The question was at which biaxial strain in the (0001) plane the density of AlBiO3 (R3m) reaches 8.33 g/cm³, within 0.02 g/cm³. It was answered by calculations with PBE in VASP 6.6.1. The answer has to be looked for among -3, -2, -1 and 0 %, since runs are possible at these settings only.

The search was started at 0 %, where 8.17 g/cm³ was obtained.

So far the value is too low. The next setting, −2 %, was picked on the side indicated by the fact that stretching a crystal usually lowers its density, and it gave 8.47 g/cm³.

From a straight line through the last two runs, the target is expected at about −1.1 %. The closest available setting is −1 %, and it gave 8.32 g/cm³.

This agrees with the target of 8.33 g/cm³ within the tolerance. In total, three runs were made.